We ask at which volume per atom the pressure of Ni (bcc) reaches −16 GPa, within 2 GPa. We answer this with LDA calculations in VASP 6.6.1. Calculations are available only at 8.69, 10.041, 10.598, 11.276 and 11.869 Å³.

At 10.598 Å³, the first calculation yields −12 GPa.

The current result is too high. It is known that a smaller volume means a higher pressure. This points to 11.276 Å³, which yields −21 GPa. Settings 10.598 Å³ and 11.276 Å³ are adjacent, and their results enclose the target of −16 GPa. Neither is within the tolerance. The search therefore ends without a match. The nearest result is −12 GPa, obtained with 10.598 Å³. Interpolation suggests about 10.90 Å³.